I want the shear strain between [001] and [100] that brings the mean nearest-neighbour distance of GaAuGeSe4 (I-4) to 2.4512 Å, within 0.0007 Å, and I find it through PBE calculations in the unnamed code. Only the following settings can be used for a run: 0, +2.25, +4.5 and +6.75 %.

The run at 0 % comes first and gives 2.4608 Å. Because the first run, at the end of the range, gave a value that was too high, I could only move in one direction. I chose +2.25 % and obtained 2.4568 Å. From the last two runs, a linear estimate gives roughly +5.4 %. I use +4.5 %, as close as the settings allow, and get 2.4530 Å. That moved toward the target without reaching it. I continue in the same direction to +6.75 % and get 2.4497 Å. No setting meets the target. Settings +4.5 % and +6.75 % are neighbours, and 2.4512 Å falls between their results, yet both miss by more than the tolerance. I report +6.75 % as the closest, at 2.4497 Å, and note that linear interpolation puts the target near +5.7 %.